Search over biaxial strain in the (110) plane for a given volume per atom of SrCaCo2O4 (I4/mmm)

The question addressed here is which biaxial strain in the (110) plane gives SrCaCo2O4 (I4/mmm) a volume per atom of 12.71 Å³, to within 0.02 Å³. Runs are carried out with PBE in Quantum ESPRESSO 7.5. Calculations can be run only at the following settings: -0.75, 0, +0.75 and +1.5 %.

The first run, at 0 %, gives 12.58 Å³. The value so far is too low. Since stretching a crystal usually gives it more volume, the next setting lies on the side this indicates, and +0.75 % gives 12.70 Å³. This is within tolerance of the target, so the search ends here.